Question: which of the 12 films that contain indium reaches an ionisation energy of 5.522 eV, within 0.100 eV? It is answered by calculating one candidate at a time with PBE in VASP. Given data: the band gap of every candidate, taken from earlier calculations.

| candidate | crystal structure | film | band gap (eV) |
|---|---|---|---|
| InB2Sb3(100) | Imm2 | 3.9 Å | 0.955 |
| Al3In2N5(11-20) | – | 8 Å, In at the surface | 0.912 |
| GaInCu2O4(11-20) | P-3m1 | 8.0 Å | 0.244 |
| InCuTe2(110) | I-42d | 4.5 Å | 0.925 |
| InBi(110) | zinc blende | 9.7 Å | 0.169 |
| ScInCu2O4(11-20) | P-3m1 | 8.3 Å | 0.482 |
| VInO4(010) | P2/c | 5.7 Å | 1.966 |
| Sc4InN5(010) | Immm | 9.1 Å | 0.752 |
| Y3In2N5(11-20) | R-3m | 3.4 Å | 0.593 |
| AlGa2InAs4(11-20) | R3m | 4.1 Å | 1.688 |
| Y2ScInN4(11-20) | R-3m | 8.5 Å | 0.531 |
| Ga2InN3(100) | Cmc2_1 | 10.0 Å | 1.155 |

To choose the next candidate, use the trend seen earlier for films that contain indium: those with a larger band gap mostly have a higher ionisation energy.

Starting with Y3In2N5(11-20), the result is 3.634 eV. Too low. Next is AlGa2InAs4(11-20), chosen for its larger band gap of 1.688 eV, and it gives 5.303 eV. A straight line through the last two results puts the target at a band gap of about 1.832 eV. Of the crystals left, VInO4(010) comes nearest (1.966 eV) and gives 7.904 eV. Answer: none of the remaining candidates. To reach the target of 5.522 eV, the wanted crystal would need a band gap from 1.688 eV to 1.966 eV, judging by the results so far and the rule used in the search. No untried candidate lies in that range. The nearest result came from AlGa2InAs4(11-20), at 5.303 eV.